We have 16 crystals of space group I4/mmm. We want one with a volume per atom of 13.109 Å³, give or take 0.500 Å³. Each candidate is calculated separately with PBEsol in VASP. Each candidate has a known mean atomic mass. The following table lists them.

| candidate | mean atomic mass (u) |
|---|---|
| Hf4CN2 | 107.71 |
| BaC2 | 53.78 |
| Co2W | 100.57 |
| Li2PdH4 | 17.76 |
| Ga3InN4 | 47.50 |
| Sm2SbO2 | 90.90 |
| SrAu2Ge2 | 125.36 |
| CrBe12 | 12.32 |
| Rb2Mg5Sn3 | 64.86 |
| Sc3GaN4 | 32.58 |
| ScAu2 | 146.30 |
| Pt2Si | 139.41 |
| Zr4TaC5 | 60.59 |
| Ca3SeO2 | 38.53 |
| Li2BC2 | 9.74 |
| Hf4N3 | 108.00 |

Here is a useful pattern from earlier results. Among crystals of space group I4/mmm, the volume per atom is mostly larger when the mean atomic mass is higher. This guides the search. The search starts at Co2W. There the volume per atom is 11.947 Å³. The value lies below the target. The next candidate should have a higher mean atomic mass. Hf4N3 has 108.00 u, and it gives 12.933 Å³. This crystal is the one we wanted. The search ends after two runs.